We search for the strain along [001] under uniaxial stress at which the mean nearest-neighbour distance of Mg3Cd (Cu3Au type) equals 3.0861 Å within 0.0010 Å, using PBEsol in VASP. Runs can only be done at 0, +0.8, +1.6 and +2.4 %. Nothing in between is available.

The search begins at 0 %, with a result of 3.1135 Å.

With the first run at an extreme setting giving too high a value, there was only one way to go, and +1.6 % was run next, giving 3.0956 Å.

A straight line through the last two runs reaches the target at about +2.45 %. The nearest available setting is +2.4 %, which gives 3.0858 Å.

The target of 3.0861 Å is met within the tolerance, and the search finishes after three runs.

Below, the runs discussed above are listed in the sequence in which they were performed.

```json
[
  {"strain (%)": 0, "mean nearest-neighbour distance (Å)": 3.1135},
  {"strain (%)": 1.6, "mean nearest-neighbour distance (Å)": 3.0956},
  {"strain (%)": 2.4, "mean nearest-neighbour distance (Å)": 3.0858}
]
```